**Finding the biaxial strain in the (001) plane at which NiRu2 (C2/m) reaches a target volume per atom**

Target: a volume per atom of 12.272 Å³ for NiRu2 (C2/m), with a tolerance of 0.010 Å³. We vary the biaxial strain in the (001) plane and calculate each case with PBEsol in VASP. Only -1.5, -1, -0.5 and 0 % are possible settings for a run here.

At -0.5 % the result is 12.403 Å³. So far the result is too high. The physics helps here: stretching a crystal usually gives it more volume. Following that, we run -1.5 % and obtain 12.270 Å³. That meets the target: -1.5 %, with 12.270 Å³, after two runs.